Aim: find the share of Bi replaced by Sb at which LaPtBi (half-Heusler) has a maximum zone-centre vibration frequency of 163.03 cm⁻¹ (tolerance 1.00 cm⁻¹). Method: r2SCAN, run in the unnamed code. We are restricted to 0, 25, 50, 75 and 100 %. Any other setting cannot be run.

Began at 25 % and got 157.12 cm⁻¹. That is below the target. With only one point the direction is unclear, so a second run at 0 %, giving 148.38 cm⁻¹.

From a linear estimate the target lies at about 42 %. The run at 50 %, as near as is available, gives 162.64 cm⁻¹. This is close enough to 163.03 cm⁻¹, so the search ends here, after three runs.